We look for a crystal among 10 crystals that contain sodium with a Young's modulus of 32 GPa, to within 2 GPa. Each run covers one candidate, with PBE in SIESTA 5.4.2.

The volume per atom of each candidate is known from earlier calculations:

\begin{tabular}{lrr}
\hline
candidate & structure & volume per atom (Å³) \\
\hline
Na4PtRuSb4 & C2/m & 25.98 \\
Na3SbSe4 & I-43m & 27.49 \\
Na2Te & P6\_3/mmc & 28.19 \\
NaLiSe & half-Heusler & 23.06 \\
Na3LiH4 & Pm-3m & 12.88 \\
NaLiS & P6\_3/mmc & 18.13 \\
KNaH2 & P4/mmm & 19.12 \\
NaSnP & P6\_3mc & 26.37 \\
NaF & rock salt & 13.15 \\
NaLuO2 & I4\_1/amd & 13.20 \\
\hline
\end{tabular}

The choice is guided by earlier results for crystals that contain sodium: there, a larger volume per atom mostly means a lower Young's modulus.

The first calculation, for NaF, gives 70 GPa. Above target. The next candidate, NaLiS, has a larger volume per atom of 18.13 Å³ and gives 51 GPa. A straight line through the last two results meets the target at a volume per atom of about 23.11 Å³, so we calculate NaLiSe, the nearest remaining at 23.06 Å³, and get 32 GPa. That matches the target of 32 GPa, so this crystal is the one sought. The search ends after three runs.